Using optB88-vdW in CP2K, the effective electron mass was calculated for one candidate at a time, to find which of 12 crystals that contain zinc reaches 0.334 mₑ, within 0.010 mₑ.

Earlier calculations give the following values of minimum direct gap for the candidates.

```
candidate   structure  minimum direct gap (eV)
Zn3CdSeS3        P3m1                    1.162
MgZn3Te4         P3m1                    1.083
ZnPbTe2          P3m1                    1.437
ZnHgPb6S8        P2/m                    0.944
Mg5ZnO6         P-6m2                    2.695
MgZnSe2           R3m                    1.391
Mg3ZnSi4N8         P1                    4.117
Zn3HgSeS3        P3m1                    0.564
Zn3CdTe4         P3m1                    0.666
Zn3Cd3Se5S       P3m1                    0.578
ZnGeP2          I-42d                    1.006
Mg5ZnO6          Cmmm                    3.643
```

Earlier data on crystals that contain zinc point the way here. Those with a larger minimum direct gap mostly show a larger effective electron mass. The first candidate is ZnHgPb6S8, whose effective electron mass comes out at 0.217 mₑ. Since the value is too low, the next candidate should have a larger minimum direct gap. That is Mg5ZnO6 (P-6m2), at 2.695 eV, and it yields 0.336 mₑ. That matches the target of 0.334 mₑ, and the search ends with this crystal.